**Finding a match for a specified ionisation energy among films with (001) faces**

We searched among 13 films with (001) faces for one with an ionisation energy of 6.881 eV, within 0.100 eV, calculating the ionisation energy with r2SCAN in the unnamed plane-wave code for one candidate at a time.

The table below lists the band gap of each candidate, as known from earlier calculations.

| candidate | crystal structure | film | band gap (eV) |
|---|---|---|---|
| SrCoGe2O6(001) | C2/c | 7.9 Å | 1.8 |
| MgTe(001) | rock salt | 9.0 Å | 1.1 |
| BaO2(001) | I4/mmm | 13.7 Å | 2.8 |
| TaInSe2S2(001) | P2_1/c | 6.3 Å | 1.0 |
| YSc2N3(001) | Cmcm | 11.7 Å | 0.5 |
| PbS(001) | rock salt | 15.0 Å | 1.1 |
| SrMoO4(001) | I4_1/a | 6.1 Å | 4.3 |
| Ge(001) | diamond | 5.7 Å, H-capped | 2.3 |
| Pb2TeSe(001) | C2/m | 21.8 Å | 0.8 |
| MgH2(001) | rutile | 18.0 Å | 4.1 |
| InSb(001) | Pa-3 | 11.9 Å | 0.4 |
| TiO2(001) | I4_1/amd | 9.6 Å | 1.8 |
| LiAgCl2(001) | – | 11 Å, Li at the surface | 2.6 |

The choice of candidates was guided by earlier results for films with (001) faces, in which a larger band gap mostly goes together with a higher ionisation energy.

The first candidate, YSc2N3(001), gives an ionisation energy of 3.408 eV. This is below the target, so we turned to a crystal with a larger band gap, namely SrMoO4(001) (4.3 eV), which gives 7.294 eV. A straight line through the last two results puts the target at a band gap of about 3.9 eV. Of the candidates left, MgH2(001) comes nearest, with 4.1 eV. It gives 5.690 eV. The search does not yield a crystal with the desired properties. On the basis of the results already in hand and the rule that directed the choice of candidates, such a crystal would have a band gap from 4.1 eV to 4.3 eV, but none of the untried candidates lies in this range. The nearest approach to it came from SrMoO4(001), with 7.294 eV.